To find the biaxial strain in the (001) plane that brings the volume per atom of Cu2O (Pn-3m) to 12.741 Å³ (tolerance 0.004 Å³), we ran a series of PBEsol calculations in GPAW. Only the settings -1.2, 0, +1.2 and +2.4 % are accessible in the present set of runs.

At 0 %, the initial calculation yields 12.781 Å³.

At this stage the result was too high. It is known that stretching a crystal usually gives it more volume, so -1.2 % was chosen next, giving 12.744 Å³.

Since this result is within the tolerance, no further runs were needed. In total, the search took two runs.